This search looks for the pressure that gives ScAlN2 (P4/mmm) a band gap of 2.51 eV. The tolerance is 0.01 eV. Each run uses PBE0 in VASP. Before these calculations, the structures had been relaxed with PBE. The search is limited to 0, 3, 6 and 9 GPa. Runs cannot be made at any other setting.

First run: at 0 GPa, the value is 2.57 eV. No setting lies past the one used first. That first value was too high. The search can therefore move in one direction only. It moves to 3 GPa, which gives 2.54 eV. A linear estimate from the last two runs points to about 6.0 GPa. The closest setting that can be used is 6 GPa. The result there is 2.51 eV. The result meets the target of 2.51 eV within the tolerance. The search stops after three runs.